Finding the pressure that gives TaSiSnC (P3m1) the wanted change in volume per atom

At which pressure does the change in volume per atom of TaSiSnC (P3m1) reach -8.95 %, within 0.40 %? I answer this question with CHGNet 0.3.0 calculations in the chgnet package. For this question, I am limited to 5, 10, 15 and 20 GPa.

My first run is at 20 GPa. The result is -11.23 %.

The first run sat at one end of the available settings and fell short. That leaves me settings on one side only. The next is 10 GPa, and it gives -6.27 %.

A straight line through the last two runs reaches the target at about 15.4 GPa. The nearest setting available is 15 GPa, which gives -8.96 %.

The result is close enough to the target, so I end the search after three runs.